## Finding the biaxial strain in the (001) plane that sets the mean nearest-neighbour distance of SnPbTe2 (Pmma)

We wish to know the biaxial strain in the (001) plane at which the mean nearest-neighbour distance of SnPbTe2 (Pmma) comes to 3.180 Å, give or take 0.001 Å. Calculations with PBEsol, carried out in Quantum ESPRESSO 7.5, will settle the question. We are restricted to the settings -1, -0.5, 0, +0.5 and +1 %, since runs are possible at these and at no others.

The opening run is made at 0 %, and it returns 3.176 Å. As the current value is too low and stretching a crystal usually moves its atoms apart, the search moves to +1 %. This gives 3.185 Å.

From a linear estimate, about +0.44 % should hit the target. The closest available setting is +0.5 %, and its result is 3.180 Å. This is within the tolerance, so the search stops here.